# Looking through crystals of space group P3m1 for the right Young's modulus

Here is the search for a Young's modulus of 423 GPa, within 9 GPa, among 10 crystals of space group P3m1. Each candidate was calculated in turn with MACE-MPA-0 in MACE.

Earlier calculations already give the mean nearest-neighbour distance of every candidate, listed below.

| candidate | mean nearest-neighbour distance (Å) |
|---|---|
| TiMnSbAs | 2.60 |
| Si3GeSn2 | 2.45 |
| Mn3CdSe4 | 2.60 |
| GaCuS2 | 2.28 |
| In3AsP2 | 2.60 |
| GaAlSb2 | 2.69 |
| TaNbCrC3 | 2.15 |
| TaV4CN4 | 2.10 |
| ZrNbSnO6 | 2.16 |
| Fe2NiMo2Si4 | 2.34 |

Among crystals of space group P3m1, a larger mean nearest-neighbour distance has mostly gone with a lower Young's modulus in earlier results. That steered which candidate I picked next. GaCuS2 came first and gave 67 GPa. To bring the value up, I chose TaNbCrC3, with a smaller mean nearest-neighbour distance of 2.15 Å, and it gave 424 GPa. That matches the target of 423 GPa, so the search among the crystals ended here after two runs.